## Adjusting biaxial strain in the (0001) plane to reach a chosen mean nearest-neighbour distance in Zn2CdHgS4 (P3m1)

Goal: a mean nearest-neighbour distance of 2.413 Å (within 0.001 Å) for Zn2CdHgS4 (P3m1), to be reached by adjusting the biaxial strain in the (0001) plane. All runs used Stillinger-Weber in LAMMPS. Settings available for the runs: 0, +1, +2 and +3 %. Nothing in between could be run.

Run 1 was made at 0 % and gave 2.392 Å. Since the value was too low and stretching a crystal usually moves its atoms apart, the setting was moved to +1 %. That run gave 2.398 Å.

A straight line through the last two runs reached the target at about +3.5 %. The nearest available setting was +3 %, which gave 2.413 Å. That met the target within the tolerance. The search was closed after three runs.